Target: a volume per atom of 30.77 Å³ for Cd2Pb8Te5S5 (Cm), with a tolerance of 0.04 Å³. We vary the strain along [100] under uniaxial stress and calculate each case with PBE in VASP. Only -2, -1, 0, +1 and +2 % are possible settings for a run here.

Run one, at +1 %: 31.43 Å³. The value so far is too high. Since stretching a crystal usually gives it more volume, the next setting to try is -1 %, and it gives 31.00 Å³.

From the last two runs, a straight line gives about -2.1 %. Closest available is -2 %, which gives 30.79 Å³. The result matches 30.77 Å³ within the tolerance, which ends the search after three runs.